## K2GaBO4 (F-43m): band gap against pressure

We seek the pressure at which K2GaBO4 (F-43m) has a band gap of 5.470 eV, to within 0.020 eV. The band gap is calculated with HSE06@PBE using GPAW 26.7.0. Before the calculations, each structure was relaxed using r2SCAN. Consider only 0, 2.5, 5 and 7.5 GPa, since runs at any other setting are not possible here.

We begin at 0 GPa and obtain 5.241 eV. The first value is too low, and it was obtained at an end of the range. Only one direction is left. Setting 2.5 GPa gives 5.367 eV. Drawing a straight line through the last two results puts the target near 4.5 GPa. The closest setting available is 5 GPa. It gives 5.483 eV. The result is within the tolerance of the target value, so no further run is needed. The search took three runs.